The aim is to find the pressure at which the lattice parameter c of Nb2WC3 (P-3m1) reaches 7.6449 Å, within 0.0040 Å. Calculations with PBE in GPAW 26.7.0 answer this. The calculations are available only at the following settings: 0, 2.5, 5, 7.5 and 10 GPa.

The search begins at 0 GPa, which gives 7.6834 Å. The last result was too high. The correction follows from the fact that pressure usually shortens the lattice parameters. The next run was made at 5 GPa. This gave 7.6461 Å. This result lies within the tolerance, so the search ends here.